### Choosing the strain along [11-20] under uniaxial stress at which Zr2SiGeO8 (P3) attains a required volume per atom

For Zr2SiGeO8 (P3), which strain along [11-20] under uniaxial stress gives a volume per atom of 24.02 Å³, within 0.01 Å³? We answer this with calculations in the chgnet package, using CHGNet 0.3.0+D3(BJ). Only the settings -1.5, -0.75, 0, +0.75 and +1.5 % are available for calculation.

Starting at 0 %, we obtain 24.11 Å³. The current value is too high. It is known that stretching a crystal usually gives it more volume, so the appropriate next step is -0.75 %, for which the value is 24.04 Å³. The last step went the right way but not far enough, so the next run is at -1.5 %, further on. It gives 23.98 Å³. The search ends without a setting that fits. Between -1.5 % and -0.75 %, which sit next to each other among the available settings, the results bracket 24.02 Å³ but both miss the tolerance. The nearer one is -0.75 %, giving 24.04 Å³, and a straight-line estimate places the target at about -1.00 %.